We search 11 crystals of space group Cm for a minimum optical phonon frequency of 118 cm⁻¹. The tolerance is 3 cm⁻¹. Candidates are calculated one at a time with MACE-MPA-0 in MACE.

For each candidate, earlier calculations provide the volume per atom. These values are collected below.

```
candidate	volume per atom (Å³)
TaNb2CoRu8	14.73
MnZnCd2S4	23.61
Sc2TiGeO7	13.19
AlGaIn4As6	27.59
Ga4SbAsP2	23.64
Sc2TiSiO7	12.65
GePb3C2	22.67
In2SiGeO7	12.95
ZnHg2Se2S	27.03
MgZnCdO3	13.76
Al6AsP5	21.43
```

Earlier results for crystals of space group Cm show a trend. Those with a larger volume per atom mostly have a lower minimum optical phonon frequency. We use this to guide the choice.

We start with Al6AsP5. The result is 71 cm⁻¹.

Too low. The next choice is Sc2TiGeO7, whose volume per atom is smaller, at 13.19 Å³. Its result is 117 cm⁻¹.

That crystal meets the target of 118 cm⁻¹. The search ends after two runs.